For Ba2SrO3 (Cmcm), the pressure is sought at which the band gap comes to 5.220 eV (within 0.004 eV). The runs use DD-RSH-CAM in VASP. The geometries come from a prior relaxation with r2SCAN. Only the settings 0, 1.5, 3, 4.5 and 6 GPa are available for runs.

The search starts at 0 GPa, which gives 5.303 eV.

With the first run at the edge of the range already too high, the remaining candidates all lie on one side. The next is 3 GPa, with 5.256 eV.

The last two runs give a linear estimate of about 5.3 GPa. At 6 GPa, the nearest available setting, the result is 5.222 eV.

This matches the target of 5.220 eV within the tolerance, so the search ends after three runs.